This search looked among 11 point defects in crystals that contain nitrogen for one with a maximum gap near the Fermi level of 4.5 eV, within 0.1 eV. Candidates were calculated one after another using PBEsol in Quantum ESPRESSO 7.5.

The table below lists the distance to the site's neighbours of the candidates, taken from earlier calculations.

| candidate | crystal structure | defect | mean distance to neighbours (Å) |
|---|---|---|---|
| Al3Ga2InN6 | P3m1 | Ge-doped, cell of 36 atoms | 1.90 |
| Sc3InN4 | P2/c | Hg-doped, cell of 32 atoms | 2.39 |
| SiGeN2O | Cm | F-doped, cell of 30 atoms | 1.82 |
| GaN | wurtzite | Zr-doped, cell of 36 atoms | 2.06 |
| BN | wurtzite | 4.17% C | 1.58 |
| LiCSN | P6_3mc | 12.5% O | 1.21 |
| Sn3N4 | P6_3/m | Ge-doped, cell of 28 atoms | 2.39 |
| Ga3AlN4 | P-43m | Mg-doped, cell of 32 atoms | 2.04 |
| ZnSiN2 | R3m | Ge-doped, −1.2% biaxial strain in the (0001) plane, cell of 28 atoms | 2.22 |
| ScGa2InN4 | Pm | C-doped, cell of 32 atoms | 2.11 |
| Al3B5N8 | Cm | O-doped, cell of 32 atoms | 1.62 |

Candidates were chosen using a trend seen in earlier results for point defects in crystals that contain nitrogen, where a larger distance to the site's neighbours mostly came with a smaller maximum gap near the Fermi level.

The search began with Mg-doped Ga3AlN4, whose maximum gap near the Fermi level came out as 2.2 eV. The value fell short of the target, so the search moved to a smaller distance to the site's neighbours, taking BN with 4.17% C (1.58 Å). It gave 4.6 eV. The value was within the tolerance, so this crystal was taken as the result of the search.